This example searches among 13 crystals that contain antimony. The goal is a mean nearest-neighbour distance of 2.49 Å, within 0.05 Å. Each run calculates one candidate with r2SCAN in the unnamed code.

Each candidate comes with a known mean atomic mass, shown in the table.

```json
[
  {"candidate": "NbSbO4", "structure": "Pnna", "mean atomic mass (u)": 46.4},
  {"candidate": "NaLuRhSb", "structure": "F-43m", "mean atomic mass (u)": 105.7},
  {"candidate": "Ga6Sb2As3P", "structure": "P3m1", "mean atomic mass (u)": 76.5},
  {"candidate": "AgPdSnSb", "structure": "P3m1", "mean atomic mass (u)": 113.7},
  {"candidate": "Ga4BiSbAsP", "structure": "Cm", "mean atomic mass (u)": 89.4},
  {"candidate": "AuSbS3", "structure": "C2/c", "mean atomic mass (u)": 83.0},
  {"candidate": "GaIn7Sb7As", "structure": "Cm", "mean atomic mass (u)": 112.5},
  {"candidate": "Li2TaSbO6", "structure": "R-3", "mean atomic mass (u)": 41.3},
  {"candidate": "NiSbS", "structure": "P2_13", "mean atomic mass (u)": 70.8},
  {"candidate": "BaSrCd4Sb4", "structure": "P2/m", "mean atomic mass (u)": 116.2},
  {"candidate": "MnPdSb", "structure": "half-Heusler", "mean atomic mass (u)": 94.4},
  {"candidate": "LiTl2SbI6", "structure": "Fm-3m", "mean atomic mass (u)": 129.9},
  {"candidate": "KSnSb", "structure": "P6_3mc", "mean atomic mass (u)": 93.2}
]
```

For crystals that contain antimony, earlier results link the two properties: a higher mean atomic mass mostly comes with a larger mean nearest-neighbour distance. This tells us which candidate to try.

First we calculate NaLuRhSb. This gives 2.91 Å.

This is too high. So we pick a crystal with a lower mean atomic mass: AuSbS3, with 83.0 u. It gives 2.43 Å.

Draw a straight line through the last two points. It meets the target near a mean atomic mass of 85.8 u. The closest remaining candidate is Ga4BiSbAsP (89.4 u). The result is 2.47 Å.

The search ends here, since this crystal is the one we looked for.